Using VASP with PBE, we looked for the biaxial strain in the (001) plane at which Y3ScCu4 (Im-3m) attains a strain normal to the plane of -1.85 %, accepting results within 0.20 %. Runs are available at -3, -1.5, +1.5 and +3 % and at no other settings.

At -3 %, the starting point, the result is 2.93 %.
The value so far is too high. Since a crystal that is stretched in a plane usually gets thinner across it, the next run moved to -1.5 %, which gave 1.42 %.
Following a straight line through the two most recent runs, we expect the target around +1.7 %. At +1.5 %, the nearest available setting, we obtain -1.40 %.
We are closer now but not there yet, so we went on to +3 % and found -2.56 %.
Between +1.5 % and +3 %, two neighbouring settings, the result passes through -1.85 %, yet neither run is within the tolerance. We therefore report +1.5 % as the closest, at -1.40 %, and note that linear interpolation gives about +2.1 %.

The table below lists all of the runs described above, in the order in which they were carried out.

```
strain (%)  normal strain (%)
-3                       2.93
-1.5                     1.42
1.5                     -1.40
3                       -2.56
```